The question here is which biaxial strain in the (0001) plane gives TiMnO3 (R-3) a density of 4.688 g/cm³, within 0.010 g/cm³, and we settled it with PET-OMat-S calculations in UPET 0.3.1. The available runs are restricted to -4.5, -3, -1.5 and 0 %, and intermediate settings were not computed.

We started at 0 %, which gives 4.440 g/cm³. So far the result is too low. Because stretching a crystal usually lowers its density, the search continued with −3 % and obtained 4.599 g/cm³. From a straight line through the two latest points, the target should lie at about −4.7 %. The closest setting, −4.5 %, gives 4.682 g/cm³. The target, 4.688 g/cm³, is thus reached within the tolerance after three runs, and the search ends.

For reference, the runs just described are summarised below in the order in which they were performed.

```
strain (%)  density (g/cm³)
0                     4.440
−3                    4.599
−4.5                  4.682
```